### Searching crystals of space group C2/m for a given maximum atomic orbital moment

The question is which of these 9 crystals of space group C2/m has a maximum atomic orbital moment of 0.016 μB, within 0.002 μB. The maximum atomic orbital moment is calculated with PBEsol+SOC in VASP, one candidate at a time. Before these calculations, the structures had been relaxed with PBEsol.

For each candidate, the maximum atomic spin moment from earlier calculations is as follows.

\begin{tabular}{lr}
\hline
candidate & max. spin moment of an atom (μB) \\
\hline
FeCo3Si2 & 2.4 \\
MgVO2 & 2.2 \\
CoRu5Sn6 & 1.1 \\
GdGaO3 & 6.7 \\
Mg2CuHg3O6 & 0.6 \\
Nb2Co7 & 0.9 \\
InCo2 & 1.6 \\
MgVS2 & 2.3 \\
Al2NiS4 & 1.0 \\
\hline
\end{tabular}

The choice follows a trend seen in earlier results for crystals of space group C2/m: those with a larger maximum atomic spin moment mostly have a smaller maximum atomic orbital moment. Starting with MgVO2, the calculated maximum atomic orbital moment is 0.026 μB. To bring the value down, the next candidate has a larger maximum atomic spin moment: FeCo3Si2 (2.4 μB). The result is 0.061 μB. The result for FeCo3Si2 moved away from the target, against the rule of thumb, so the maximum atomic spin moment is not all that matters here. The search goes on. To bring the value down, the next candidate has a larger maximum atomic spin moment: GdGaO3 (6.7 μB). The result is 0.016 μB. That matches the target within the tolerance, so the search stops with this crystal.